At which biaxial strain in the (0001) plane does the Fermi velocity of HfTe2 (CdI2 type) come to 4.24 ×10⁵ m/s, within 0.07 ×10⁵ m/s? We answer this with PBE+D3(BJ) calculations in GPAW. Calculations are available only at 0, +1.2, +2.4 and +3.6 %.

The calculation at +1.2 %, the starting point, gives 4.78 ×10⁵ m/s. This is above the target, and a single run does not show which way to move, so a second run is made at +3.6 %. It gives 4.06 ×10⁵ m/s. With the target bracketed by +1.2 % and +3.6 %, the next calculation is at +2.4 %, yielding 4.39 ×10⁵ m/s. Although 4.24 ×10⁵ m/s falls between the results for the adjacent settings +2.4 % and +3.6 %, neither lies within the tolerance. The closest result is 4.39 ×10⁵ m/s, from +2.4 %. A linear estimate between the two places the target at about +2.9 %.

The runs described above are listed below in the order in which they were made.

| strain (%) | mean Fermi velocity (×10⁵ m/s) |
|---|---|
| 1.2 | 4.78 |
| 3.6 | 4.06 |
| 2.4 | 4.39 |